We seek the pressure that brings the lattice parameter a of Ti2SnPbO6 (P4/mmm) to 3.937 Å, within 0.002 Å, using PET-OMat-S calculations in UPET 0.3.1. Restriction: the setting is limited to 0, 1.5, 3, 4.5 and 6 GPa.

Starting at 0 GPa: 3.960 Å. The value so far is too high. Since pressure usually shortens the lattice parameters, the next setting is 3 GPa, on the side this indicates. It gives 3.937 Å. That meets the target of 3.937 Å within the tolerance, so no further run is needed.